The aim of this series of runs is to find the pressure at which the Fermi velocity of ZrTiN2 (P4/mmm) reaches 7.028 ×10⁵ m/s, within 0.009 ×10⁵ m/s. Each run is a PBE calculation in CP2K. Runs can be carried out at 0, 1.5, 3 and 6 GPa and at no other settings.

At 6 GPa, the starting point, the calculation yields 7.204 ×10⁵ m/s. The search began at one end of the settings, where the result turned out too high. Only one direction was left open after that, and the following run, at 1.5 GPa, gave 7.068 ×10⁵ m/s. Drawing a straight line through the two most recent results puts the target at about 0.2 GPa. The closest setting that can be used is 0 GPa, which gives 7.022 ×10⁵ m/s. This meets the target of 7.028 ×10⁵ m/s within the tolerance, and the search stopped after three runs in total.

Each run mentioned in this section appears in the table below, arranged in the order of execution.

```
pressure (GPa)  mean Fermi velocity (×10⁵ m/s)
6                                        7.204
1.5                                      7.068
0                                        7.022
```